For Pd5Si3Ge2 (C2/m), the lattice parameter c depends on the pressure. The aim is to find the setting that gives 6.701 Å within a tolerance of 0.005 Å, and PBEsol calculations in the unnamed code are used for this. Only a limited set of settings is available for the calculations, namely 0, 2, 4 and 6 GPa.

First, the calculation is carried out at 0 GPa. The result is 6.737 Å. The next setting is fixed by the observation that pressure usually shortens the lattice parameters. As the present value is too high, the run is made at 4 GPa. It gives 6.671 Å.

If the last two points are joined by a straight line, the target is met at roughly 2.2 GPa. At 2 GPa, the nearest setting that can be used, the result is 6.704 Å. This value is accepted, as it lies within the tolerance of the target.